### Finding the pressure at which ScAlN2 (P3m1) reaches a target mean nearest-neighbour distance

The question: at which pressure does the mean nearest-neighbour distance of ScAlN2 (P3m1) reach 1.931 Å, within 0.002 Å? We answer it with PET-OMat-S calculations in UPET. Only 0, 3, 6 and 9 GPa can be used as settings.

The first run is at 0 GPa. It gives 1.953 Å.

So far the value is too high. Physics helps here: pressure usually brings the atoms closer together. The next run therefore uses 6 GPa and gives 1.932 Å. That is close enough to 1.931 Å. We stop here.